The task is to find the strain along [111] under uniaxial stress that gives GePb (zinc blende) a mean nearest-neighbour distance of 2.7126 Å. The result may differ from the target by 0.0010 Å. Each run uses PBEsol in GPAW. Runs can be carried out at -1.6, -0.8, 0, +0.8 and +1.6 % and at no other settings.

At 0 %, the first run gives 2.7318 Å. At this point the value is too high. The relevant fact is that stretching a crystal usually moves its atoms apart. This points to -1.6 % as the next setting. The run gives 2.7123 Å. This value is close enough to 2.7126 Å. The search ends after two runs. By interpolation, the setting for exactly 2.7126 Å is about -1.575 %.